# The biaxial strain in the (001) plane at which AlGaIn2O6 (Cm) reaches a chosen band gap

Using PBE as run in VASP 6.6.1, calculations are performed for AlGaIn2O6 (Cm) at several values of the biaxial strain in the (001) plane until its band gap lies within 0.01 eV of 1.36 eV. For this question, the available settings are 0, +1, +2 and +3 %. Runs at any setting in between cannot be made.

The initial run is made at 0 % and gives 1.43 eV. The search began at one of the two extreme settings, and the value obtained there was too high. This leaves only the settings on a single side as options, and +1 % was run next. It gave 1.36 eV. This is within the tolerance, and the search ends here after two runs.